**Which of the crystals that contain gallium has the wanted band gap**

Our goal is a band gap of 0.94 eV, within 0.10 eV, among 13 crystals that contain gallium. We run PBE+D3(BJ) in GPAW 26.7.0 on one candidate at a time. We start from the mean nearest-neighbour distance of each candidate, which earlier calculations provide. The table shows the values.

```
candidate      structure  mean nearest-neighbour distance (Å)
Al2GaAs3           I-4m2                               2.4575
Ga8Te2Se5S          P3m1                               2.4828
GaIn3S4               Cm                               2.4589
GaCuI3Br              Cm                               2.6877
AlGa3P4             Pmm2                               2.3671
LiGaO2          P6_3/mmc                               1.8418
GaInAsN             Pmm2                               2.1971
AlGa3In4Se4S4         Pm                               2.4783
GaInS2            P6_3mc                               2.4450
AlGa2InS6             Cm                               2.3267
Ga4Te2SeS             Cm                               2.4802
MgGa2O4           spinel                               1.9904
Ga5InSe6              Cm                               2.4860
```

Within crystals that contain gallium, earlier results link the two properties. Crystals with a larger mean nearest-neighbour distance mostly have a smaller band gap, and we pick the next candidate with this in mind. First we calculate AlGa3In4Se4S4 and get 0.78 eV. The value is below the target, so we go to a smaller mean nearest-neighbour distance. GaInS2, with 2.4450 Å, gives 0.99 eV. With this result, the crystal we were after has been found.